The question is at which pressure the lattice parameter a of Pt (fcc) reaches 3.96 Å, within 0.01 Å. I answered it with PBE calculations in SIESTA 5.4.2. Keep in mind that runs are only possible at 0, 5, 10 and 15 GPa, so the answer has to be one of those settings.

Starting at 10 GPa, the result is 3.91 Å.
The current value is too low, and pressure usually shortens the lattice parameters. That makes 0 GPa the sensible next step. It gave 3.96 Å.
Good enough, as it's inside the tolerance, and the search ends there.